Which of 9 crystals that contain palladium has a density of states near the Fermi level of 0.395 states/eV per atom, to within 0.010 states/eV per atom? Candidates are calculated one after another with r2SCAN+rVV10 in VASP. The calculations start from structures that had already been relaxed at the PBE+D3(BJ) level.

The table below gives the known mean atomic mass for every candidate.

```
candidate,mean atomic mass (u)
ZrPdWS6 (Cm),64
Ta2PdSe2S4 (Cm),84
HfPd2Te4Se2 (P3m1),118
TaNbPdS6 (Cm),64
PdAsSe (Immm),87
PdPtTe2Se2 (Pm),119
PdPtTe2 (C2/m),139
Pd2Te2SeS (P3m1),97
Pd3TeSe5 (P3m1),94
```

In earlier results for crystals that contain palladium, those with a higher mean atomic mass have, for the most part, a higher density of states near the Fermi level. The selection of candidates takes this into account.

For the first candidate, TaNbPdS6, the calculation yields 0.136 states/eV per atom.

Too low. The search turns to Pd2Te2SeS, whose mean atomic mass of 97 u is higher, and finds 0.402 states/eV per atom.

This is close enough to the target of 0.395 states/eV per atom, and the search concludes with this crystal after two runs.